The task is to find which of 10 crystals of space group I-42d has a minimum optical phonon frequency of 57.42 cm⁻¹, to within 3.00 cm⁻¹. We work through the candidates one by one. The calculations use MACE-MPA-0 in MACE 0.3.16.

The following table lists the mean atomic mass of the candidates, which is already known.

| candidate | mean atomic mass (u) |
|---|---|
| SiSe2 | 62.0 |
| CuSnP2 | 61.1 |
| ZrSe2 | 83.1 |
| GaCuS2 | 49.3 |
| InSn3 | 117.7 |
| TiZnN2 | 35.3 |
| AgBO2 | 37.7 |
| LiGaS2 | 35.2 |
| WSiC2 | 59.0 |
| CdGeP2 | 61.7 |

The choice was guided by earlier results for crystals of space group I-42d. In that group, those with a higher mean atomic mass mostly have a lower minimum optical phonon frequency.

We start with TiZnN2. The result is 139.50 cm⁻¹. The value is too high, so the next crystal needs a higher mean atomic mass. We try SiSe2 (62.0 u) and get 58.98 cm⁻¹. That matches the target of 57.42 cm⁻¹ within the tolerance. The search ends with this crystal.